The task here is to find the pressure at which RbLaO2 (R-3m) has a density of 6.110 g/cm³, allowing 0.020 g/cm³ either way. The calculations use LDA in CP2K 2026.2. I can only run the calculation at the following settings: 0, 2.5, 5 and 7.5 GPa.

I start with a run at 0 GPa and obtain 5.635 g/cm³.
My result is too low at this point. Since pressure raises the density, the next setting should be 5 GPa. It gives 5.964 g/cm³.
The linear estimate from the last two runs puts the target at about 7.2 GPa. The nearest setting I can use is 7.5 GPa, and there I get 6.106 g/cm³.
That is close enough to the target of 6.110 g/cm³, and I stop after three runs.

The table below lists all the runs I have just described, in the order in which I made them.

| pressure (GPa) | density (g/cm³) |
|---|---|
| 0 | 5.635 |
| 5 | 5.964 |
| 7.5 | 6.106 |